# A crystal with a chosen formation energy among crystals that contain zirconium

The goal here is to find, among 15 crystals that contain zirconium, one with a formation energy of -0.8019 eV/atom, within 0.0500 eV/atom. Candidates were calculated one after another with PET-OMat-S in UPET 0.3.1.

Earlier calculations give the following values of mean nearest-neighbour distance for the candidates.

| candidate | structure | mean nearest-neighbour distance (Å) |
|---|---|---|
| Zr5Ta3Si8 | Pmm2 | 2.652 |
| Zr3C2N | P6_3/mcm | 2.325 |
| Zr2TiN3 | C2/m | 2.214 |
| ZrFe6Si6 | P6/mmm | 2.412 |
| Zr3Hf4IrSi8 | Pm | 2.573 |
| Zr2VCN2 | P3m1 | 2.208 |
| ZrHf2TaN4 | Cmmm | 2.240 |
| ZrTi3Nb2N6 | P4/mmm | 2.129 |
| Zr2PtWSi4 | Pm | 2.533 |
| ZrHfPb2S6 | Pmm2 | 2.527 |
| ZrHf4N5 | I4/mmm | 2.259 |
| ZrHf3Si3Ge | Pm | 2.605 |
| ZrHf6TiN8 | Fm-3m | 2.238 |
| ZrTiNbN3 | I4mm | 2.155 |
| Zr3Hf2TiN4 | Cm | 2.194 |

Earlier data on crystals that contain zirconium point the way here. Those with a larger mean nearest-neighbour distance mostly show a higher formation energy.

1. First in line is Zr5Ta3Si8. Its formation energy is -0.4228 eV/atom.
2. The result lies above the target. We therefore moved to a smaller mean nearest-neighbour distance and tried ZrHfPb2S6 (2.527 Å), which gives -1.0286 eV/atom.
3. Drawing a straight line through the two most recent results gives a mean nearest-neighbour distance of roughly 2.574 Å. Among those left, Zr3Hf4IrSi8 (2.573 Å) is nearest, and its result is -0.7562 eV/atom.

This crystal meets the target of -0.8019 eV/atom and is the one we wanted. The search took three runs.